The biaxial strain in the (0001) plane is sought at which ZnS (wurtzite) has a density of 3.995 g/cm³ (tolerance 0.010 g/cm³). Runs are done with MACE-MPA-0 in MACE 0.3.16. Calculations are restricted to the settings -2.4, -1.2, 0, +1.2 and +2.4 %.

The initial calculation is made at -1.2 % and returns 4.060 g/cm³. The result so far is too high, and stretching a crystal usually lowers its density. On that basis the search continues with 0 %, which returns 3.991 g/cm³. This is within tolerance of the target, and the search ends.